At which biaxial strain in the (001) plane does the mean nearest-neighbour distance of CuAu3 (Cu3Au type) reach 2.850 Å, give or take 0.001 Å? Calculations with PBE in SIESTA 5.4.2 can answer that. Runs are possible at 0, +0.5, +1 and +1.5 %, and at no other settings.

We start at +1 % and get 2.855 Å. That is too high, and a single run does not show which way to go, so the next run is at 0 %. It gives 2.861 Å. A linear estimate from the last two runs points to about +1.83 %. The nearest setting we can use is +1.5 %, and it gives 2.850 Å. This meets the target of 2.850 Å within the tolerance, so no further runs are needed. In all, the search took three runs.